Search among 9 crystals that contain molybdenum for an elastic constant C11 of 437 GPa, within 10 GPa. Method: PET-OMAD-S in UPET 0.3.1, one candidate per run.

Earlier calculations give the following values of formation energy for the candidates.

```
candidate	formation energy (eV/atom)
TiMoN2 (P-3m1)	-1.165
TiWMo2Si8 (I-4m2)	-0.537
TaWMo3N5 (P3m1)	-0.652
AgPtMo6 (Pm-3)	0.120
MoSiAs (P4/nmm)	-0.368
HfMoCN (P-3m1)	-0.596
Al2Mo (CdI2 type)	-0.151
Ta2Mo (CdI2 type)	-0.103
TiMo3N4 (P-6m2)	-0.905
```

Guide for the choice: in earlier results on crystals that contain molybdenum, those with a higher formation energy mostly had a lower elastic constant C11. First candidate: TiWMo2Si8. Its elastic constant C11 is 383 GPa. Below target. TaWMo3N5, whose formation energy is lower at -0.652 eV/atom, gives 515 GPa. A straight line through the last two results puts the target at a formation energy of about -0.584 eV/atom. Nearest among those left: HfMoCN (-0.596 eV/atom), giving 431 GPa. This is the crystal that was sought. The search ends.